Finding the strain along [100] under uniaxial stress that sets the uniaxial stress of MgPbS2 (Pmmn)

For MgPbS2 (Pmmn), the strain along [100] under uniaxial stress is changed until the uniaxial stress is 0.81 GPa, within 0.20 GPa. All runs are done with PBEsol in VASP 6.6.1. Only the values -2, -1, +1 and +2 % can be sampled in the calculations.

The first run, at -1 %, gives -0.90 GPa.

The value so far is too low. We know that more stretching needs more tensile stress. The next run therefore used +1 %. It gave 0.87 GPa.

The result is within the tolerance, so the search stops. In total we made two runs.